Using UPET and PET-OMAD-S, we sought the pressure at which the mean nearest-neighbour distance of ZrO2 (P2_1/c) comes to 2.0552 Å, with a tolerance of 0.0020 Å. Runs are available only at 0, 3, 6 and 12 GPa.

Starting at 0 GPa, we obtain 2.0814 Å.

The current value is too high. Pressure usually brings the atoms closer together, so 6 GPa is the next choice, and it gives 2.0558 Å. That is within tolerance, so no further run is needed. The search took two runs.